## Finding the pressure at which Si (P6_3/mmc) reaches a target lattice parameter c

To find the pressure that gives Si (P6_3/mmc) a lattice parameter c of 6.1071 Å (within 0.0080 Å), I ran a series of EDIP calculations in LAMMPS. Only the following settings can be run: 0, 2, 4 and 8 GPa.

At 2 GPa the result is 6.2291 Å. Here it helps to recall that pressure usually shortens the lattice parameters. The value is currently too high, so the next run uses 8 GPa and gives 6.1085 Å. That is within tolerance of the target, so the search stops here.